# Setting the band gap of K2NaAlF6 (Fm-3m) by varying the biaxial strain in the (110) plane

The band gap of K2NaAlF6 (Fm-3m) depends on the biaxial strain in the (110) plane. Runs with revPBE+D3(BJ) in SIESTA are used to find where it comes to 7.232 eV, within 0.010 eV. Runs can only be done at 0, +1, +2 and +3 %. Nothing in between is available.

Starting at +3 %, the calculation returns 6.931 eV. Run 1 was at an end of the available range. The value was too low. The search continues on the one remaining side. Setting +2 % gives 7.034 eV.

Joining the last two results by a straight line gives about +0.1 % for the target. At 0 %, the nearest setting, the result is 7.227 eV. This lies within the tolerance, and the search ends.